For Ti5Ge3 (P6_3/mcm), the biaxial strain in the (0001) plane giving an in-plane stress of -3.82 GPa, within 0.70 GPa, is located through MACE-MPA-0 calculations in MACE 0.3.16. Runs are possible only at -2, -1, +1 and +2 %.

At +1 %, the result is 3.11 GPa.

More stretching needs more tensile stress. As the value is too high, -1 % is the next setting to try. It gives -3.47 GPa.

That meets the target within the tolerance. The search stops here after two runs.